The question addressed here is which strain along [0001] under uniaxial stress yields a band gap of 1.363 eV for Al5As2P3 (R3m), within 0.005 eV. It is answered by PBE calculations in CP2K 2026.2. Runs are possible at -1, 0, +1 and +2 % only, and no other settings were considered.

At +2 %, a value of 1.267 eV is obtained.

Since the value at the extreme setting used first was too low, the search was continued on the only remaining side, with +1 %. A value of 1.306 eV was obtained.

A linear estimate from the last two runs places the target at about -0.5 %. The calculation is therefore performed at 0 %, the closest available setting, and yields 1.338 eV.

A straight line through the last two results reaches the target at about -0.8 %. The nearest available setting, -1 %, gives 1.362 eV.

The result therefore agrees with the target of 1.363 eV within the tolerance, so no further runs were made. In total, four runs were required.